# What pressure gives CuSn3O4 (P4mm) the density we are after

Calculations with rev-vdW-DF2, run in VASP 6.6.1, are used to find the pressure that brings the density of CuSn3O4 (P4mm) to 6.5 g/cm³, allowing 0.1 g/cm³ either way. The choice is limited, as the calculations can be carried out only at 0, 1.5, 3 and 6 GPa.

At 0 GPa, the starting point, the result is 6.0 g/cm³. Because pressure raises the density, a value that is too low points towards 3 GPa. Running that setting yields 6.5 g/cm³. This falls within the tolerance of the target, and the search ends after two runs.